Target: a volume per atom of 13.15 Å³ (tolerance 0.03 Å³) for Al7NiPt2Ru4 (P4mm), adjusted through the pressure. Method: r2SCAN, GPAW. Within this data set, the setting takes the values 0, 4, 8 and 12 GPa only.

A first run was made at 12 GPa. It gives 12.74 Å³.
The value obtained so far is too low, and pressure lowers the volume per atom. The search therefore moved to 4 GPa, where the result is 13.17 Å³.
With this result inside the tolerance, the search is complete. It required two runs.
The setting that would give exactly 13.15 Å³, interpolated between the runs, is about 4.37 GPa.